## Searching crystals that contain bromine for a wanted static permittivity

The task is to find, among 15 crystals that contain bromine, a crystal whose static permittivity is 11.07 to within 0.20. The static permittivity is computed with PBEsol in VASP, one crystal after another.

Earlier calculations give the minimum direct gap of each candidate, as listed in the table below.

```json
[
  {"candidate": "NaAgBr2 (P4/mmm)", "minimum direct gap (eV)": 2.512},
  {"candidate": "CsMgBr3 (P6_3/mmc)", "minimum direct gap (eV)": 4.085},
  {"candidate": "Cs2BrCl (Heusler)", "minimum direct gap (eV)": 4.788},
  {"candidate": "Cs2ZrBr6 (Fm-3m)", "minimum direct gap (eV)": 2.740},
  {"candidate": "K2BrCl (R-3m)", "minimum direct gap (eV)": 4.497},
  {"candidate": "Ca2BrCl3 (P-6m2)", "minimum direct gap (eV)": 4.033},
  {"candidate": "Na3LiBr4 (P-43m)", "minimum direct gap (eV)": 4.208},
  {"candidate": "Sr2PBr (R-3m)", "minimum direct gap (eV)": 1.500},
  {"candidate": "Ca2AuBrO2 (R-3m)", "minimum direct gap (eV)": 2.788},
  {"candidate": "MgBr2 (rutile)", "minimum direct gap (eV)": 3.104},
  {"candidate": "Cs2IBr (Heusler)", "minimum direct gap (eV)": 4.128},
  {"candidate": "Cs2SnBrCl5 (I4mm)", "minimum direct gap (eV)": 2.189},
  {"candidate": "CaH12Br2O6 (P321)", "minimum direct gap (eV)": 4.152},
  {"candidate": "CsBrF (I4/mmm)", "minimum direct gap (eV)": 2.655},
  {"candidate": "Mg4AsBr5 (P-62m)", "minimum direct gap (eV)": 1.907}
]
```

For crystals that contain bromine, earlier results suggest a simple rule: a larger minimum direct gap usually means a lower static permittivity. We let this rule steer the search.

Our first candidate, K2BrCl, gives 5.29. As the value falls short of the target, the next candidate is chosen with a smaller minimum direct gap. This is Mg4AsBr5 (1.907 eV), which yields 11.14. That makes it the crystal we set out to find.